Calculations with PBEsol in GPAW 26.7.0 are performed on one candidate at a time to find which of 15 crystals that contain gallium has an effective electron mass of 0.32 mₑ, within 0.01 mₑ.

For each candidate, the band gap obtained in earlier calculations is given in the table below.

| candidate | band gap (eV) |
|---|---|
| LaAlGaSb3 (P3m1) | 0.3 |
| Al3Ga2InSb6 (Cm) | 0.4 |
| Al3GaAg4Te4Se4 (C2) | 0.7 |
| AlGa2As3 (I-4m2) | 0.8 |
| Ga2HgS4 (Ama2) | 0.6 |
| NaGaH4 (P4_2/nmc) | 3.6 |
| AlGa3InAs5 (C2) | 0.4 |
| Ga2TeSe2 (P1) | 1.1 |
| AlGaCu2Te2Se2 (C2) | 0.4 |
| Al2Ga3InAs6 (Pm) | 0.5 |
| GaBP2 (P-4m2) | 0.4 |
| MgGa2Se2S2 (C2) | 2.2 |
| AlGaAg2Se4 (I-4) | 0.6 |
| GaInO3 (P6_3/mmc) | 1.4 |
| Al2GaSbAs2 (I-4m2) | 0.9 |

Earlier results indicate that, within crystals that contain gallium, the effective electron mass mostly rises with the band gap: those with a larger band gap have a larger effective electron mass. The search was directed on this basis. The first crystal examined is Al2Ga3InAs6, and its effective electron mass is 0.04 mₑ. The result lies below the target. Accordingly, NaGaH4, whose band gap of 3.6 eV is larger, is calculated next and gives 0.42 mₑ. The result lies above the target. Accordingly, MgGa2Se2S2, whose band gap of 2.2 eV is smaller, is calculated next and gives 0.21 mₑ. After three runs, the search was concluded without a match. A band gap between 2.2 eV and 3.6 eV is indicated for the sought crystal by the guiding rule and the data collected, but no untried candidate lies within that range. The nearest result was that of NaGaH4, 0.42 mₑ.